Using rigid-ion Morse in LAMMPS 22 Jul 2025, we search for the pressure at which the mean nearest-neighbour distance of SiGeO4 (Ima2) lies within 0.0008 Å of 1.6394 Å. We are restricted to the settings 0, 1.5, 3 and 6 GPa, and no other runs can be performed.

Our first run is made at 0 GPa, and it gives 1.6419 Å. At this stage the value is too high. It is known that pressure usually brings the atoms closer together, and so the setting 1.5 GPa should bring the value closer to the target. The run gives 1.6379 Å. No available setting meets the tolerance. The target of 1.6394 Å lies between the results for the neighbouring settings 0 GPa and 1.5 GPa, but both miss it by too much. Of the two, 1.5 GPa comes closest, giving 1.6379 Å, and a straight-line interpolation between them places the target at about 0.9 GPa.